Adjusting biaxial strain in the (0001) plane to reach a chosen minimum optical phonon frequency in CoTe (NiAs type)

For CoTe (NiAs type), I searched for the biaxial strain in the (0001) plane that brings the minimum optical phonon frequency to 97.19 cm⁻¹ ± 2.00 cm⁻¹. All runs used PBE in the unnamed code. Calculations can be carried out at -1.5, -0.75, 0, +0.75 and +1.5 % and at no other setting.

Starting point: +1.5 %, result 70.87 cm⁻¹.

I started at the end of the available range and got a value that was too low. That leaves only the settings on one side, and I continued with 0 %, which gave 97.46 cm⁻¹.

At 0 % I obtained 97.46 cm⁻¹, which meets the target. In total I needed two runs.

By interpolation between the runs, the value would equal 97.19 cm⁻¹ at about +0.015 %.